**Search over biaxial strain in the (100) plane for a target onset of strong absorption in BeO (P4_2/mnm)**

Calculations with r2SCAN in VASP 6.6.1 serve to locate the biaxial strain in the (100) plane at which BeO (P4_2/mnm) reaches an onset of strong absorption of 8.729 eV, within 0.020 eV. Only the settings 0, +1, +2 and +3 % were available for the runs.

At 0 %, the first run yields 8.777 eV.

A value above the target came from the very first run, which used an extreme setting. Only the settings on the opposite side are left, and +1 % is tried next, giving 8.653 eV. Between 0 % and +1 %, two neighbouring settings, the result passes through 8.729 eV, but neither one lies within the tolerance. The nearest result is 8.777 eV for 0 %. A straight line between them would reach the target at roughly +0.4 %.